**Selecting from crystals of space group R3 by band gap**

Using VASP with PBE, we screen 9 crystals of space group R3 one by one for a band gap of 3.0 eV within 0.1 eV. Earlier calculations give the formation energy of each candidate:

```
candidate  formation energy (eV/atom)
ScInBi2O6                      −1.872
LaScBi2O6                      −2.310
TiCr3Si4                       −0.333
Mg2ZrTiS6                      −1.363
Li2PbTeO6                      −1.331
LuScO3                         −3.504
Al3Pd4Sn                       −0.757
HfNi2SnO6                      −1.719
CoCuGe2O6                      −1.176
```

Among crystals of space group R3, a higher formation energy has mostly gone with a smaller band gap in earlier results, and this guides the search.

The first candidate, CoCuGe2O6, gives 0.0 eV. This is too low, so a crystal with a lower formation energy follows: LuScO3 (−3.504 eV/atom), giving 4.3 eV. The result exceeds the target. Next is LaScBi2O6, with a higher formation energy of −2.310 eV/atom, which yields 3.0 eV. After three runs, LaScBi2O6 gives 3.0 eV and meets the target.